This section searches 9 point defects in crystals that contain sodium for a crystal with a change in volume per atom of 3.024 %, to within 0.200 %. Each candidate in turn is calculated in CP2K 2026.2 with LDA. As a starting point, the distance to the site's neighbours of each candidate is taken from earlier calculations and shown in the table.

```
candidate	crystal structure	defect	mean distance to neighbours (Å)
NaSn5	P-42_1m	5% Cd	2.785
NaYS2	R-3m	25% Cd	2.825
Cs2NaScCl6	Fm-3m	La-doped, cell of 40 atoms	2.677
NaPb3	Cu3Au type	4.17% In	3.324
NaAlSi	P4/nmm	12.5% Mg	3.239
NaBiTe2	R3m	25% Mg	2.796
NaNO3	R-3c	8.33% F	1.967
NaBi2	cubic Laves	Pb-doped, cell of 24 atoms	3.224
Na4HgP2	R-3m	Sn-doped, cell of 28 atoms	2.604
```

Within point defects in crystals that contain sodium, earlier results show the change in volume per atom mostly falling as the distance to the site's neighbours rises, so that a larger distance to the site's neighbours points to a smaller change in volume per atom. This guides the selection.

Calculated first, NaAlSi with 12.5% Mg has a change in volume per atom of −1.708 %.

Since the value falls short of the target, the search moves to Sn-doped Na4HgP2, whose distance to the site's neighbours of 2.604 Å is smaller. Its result is 3.014 %.

Here the target of 3.024 % is met, and the crystal in question has been found after two runs.